### Screening of crystals that contain arsenic for a given isotopically pure lattice thermal conductivity at 300 K

Objective: an isotopically pure lattice thermal conductivity at 300 K of 11.56 W/(m K) ± 1.00 W/(m K) among 12 crystals that contain arsenic. Method: PET-OMAD-S in UPET 0.3.1, one candidate per run.

Starting point: transverse speed of sound per candidate, from earlier calculations.

```
candidate      structure  transverse speed of sound (km/s)
In5SbAs4            Imm2                              2.04
Al4SbAsP2          I-42m                              3.31
SrMg2As2           P-3m1                              3.02
In2BiAs            I-42d                              1.66
InAs         zinc blende                              2.17
In4As3P            P-43m                              2.23
In5Sb4As             R3m                              1.91
Al2InAs3            Imm2                              2.63
Al4As3P            I-42m                              3.32
Al5SbAs4            Imm2                              2.99
Al2Ga4As3P3         P3m1                              3.06
Al2In2SbAs3         Amm2                              2.35
```

Among crystals that contain arsenic, a higher transverse speed of sound has mostly gone with a higher isotopically pure lattice thermal conductivity at 300 K in earlier results, and the search uses this to choose the next candidate.

Run 1: Al4SbAsP2, 31.30 W/(m K).

The value exceeds the target. Next is Al2In2SbAs3, which has a lower transverse speed of sound (2.35 km/s). Result: 11.30 W/(m K).

This crystal meets the target, and no further candidates need to be checked.